### Finding the biaxial strain in the (0001) plane that gives RbC8 (P6/mmm) its desired density

Calculations with PBEsol, performed in Quantum ESPRESSO 7.5, are used to locate the biaxial strain in the (0001) plane at which RbC8 (P6/mmm) has a density of 2.57 g/cm³, within 0.01 g/cm³. Within this study, a crystal can be computed at -2, -1, 0, +1 and +2 % only.

An initial run is made at +2 %, and it gives 2.47 g/cm³. It is well established that stretching a crystal usually lowers its density. As the current result was too low, the setting 0 % was the sensible next choice, and it returned 2.54 g/cm³. On a linear estimate from the last two runs, the target lies near -0.9 %. The nearest setting on offer is -1 %, with a result of 2.57 g/cm³. With this result inside the tolerance, the search is complete after three runs.

Taken together, the runs described above are set out in the table that follows, in chronological order.

| strain (%) | density (g/cm³) |
|---|---|
| 2 | 2.47 |
| 0 | 2.54 |
| -1 | 2.57 |